For ZnCd3Te4 (Cm), we search for the biaxial strain in the (001) plane that gives a strain normal to the plane of 1.79 % within 0.30 %, calculating each setting with PBEsol in VASP. Keep in mind that calculations are available only at -3, -1.5, +1.5 and +3 %, so the answer has to be one of these settings.

The calculation at +1.5 % comes out at -1.65 %. So far the result is too low. Recall that a crystal that is stretched in a plane usually gets thinner across it. Following that, we try -3 % next and obtain 3.22 %. Fitting a straight line to the last two results suggests -1.7 %. Rounding to the nearest available setting, we run -1.5 % and get 1.62 %. That is close enough to the target of 1.79 %, and the search ends after three runs.